## Finding a target density among crystals that contain lithium

The goal here is to find, among 10 crystals that contain lithium, one with a density of 6.126 g/cm³, within 0.100 g/cm³. Candidates were calculated one after another with SevenNet-0 in SevenNet. The candidates are listed below together with their mean atomic mass, which was already available.

```
candidate          mean atomic mass (u)
Ca4Li5Al3 (P2/m)                     23
LiEuHfWO6 (F-43m)                    62
Li2Ga2SO3 (Pc)                       29
Li2SnTe3 (Cc)                        86
LiTaNbAgO6 (C2)                      48
Li3Al2GaO6 (C2/m)                    20
LiYGa4 (P-6m2)                       62
NaLiTa2O6 (Amm2)                     49
LiHfFeO4 (I-4m2)                     44
LiNbO3 (R32)                         30
```

Among crystals that contain lithium, a higher mean atomic mass has mostly gone with a higher density in earlier results, and the search uses this. First in line is NaLiTa2O6. Its density is 6.412 g/cm³. Since the value is too high, the next candidate should have a lower mean atomic mass. That is LiHfFeO4, at 44 u, and it yields 6.191 g/cm³. This crystal meets the target of 6.126 g/cm³ and is the one we wanted. The search took two runs.